Search over biaxial strain in the (001) plane for a specified mean nearest-neighbour distance of Si2Ge3Sn (I-4m2)

For Si2Ge3Sn (I-4m2), the biaxial strain in the (001) plane is sought at which the mean nearest-neighbour distance equals 2.4927 Å to within 0.0020 Å. The mean nearest-neighbour distance is calculated with PET-OMat-S using UPET 0.3.1. Calculations could be carried out only at the following settings: 0, +1, +2 and +3 %.

At +2 %, the result was 2.5018 Å. Given that stretching a crystal usually moves its atoms apart, a value that is too high indicates on which side the next setting should lie. Accordingly, +1 % was chosen and gave 2.4920 Å. The target is thus met within the tolerance, and the search concludes.